For Rb5ICl4 (P4/mmm), which pressure gives a band gap of 4.180 eV, within 0.020 eV? Each run is a PBE calculation in CP2K. Runs can be made only at 0, 0.5, 1 and 1.5 GPa. Settings in between cannot be run.

At 0 GPa, the first run gives 3.872 eV.
The first run used a setting at one end of the range. Its result was too low. Only settings on one side remain. The next run uses 1 GPa and gives 4.096 eV.
Draw a straight line through the last two results. It meets the target at roughly 1.37 GPa. Next run: 1.5 GPa, giving 4.178 eV.
This lies within the tolerance. The search ends.